Finding the pressure that gives Sr2HfRuO6 (P4/mmm) a chosen density

Using CP2K with PBE, we search for the pressure at which the density of Sr2HfRuO6 (P4/mmm) equals 6.98 g/cm³ within 0.02 g/cm³. Calculations can only be run at the following settings: 0, 2.5, 5 and 10 GPa.

A first run at 10 GPa yields 7.26 g/cm³.

At this stage the value is too high. We know that pressure raises the density, so we move to 2.5 GPa and obtain 6.98 g/cm³.

The target of 6.98 g/cm³ is met within the tolerance, and the search ends here.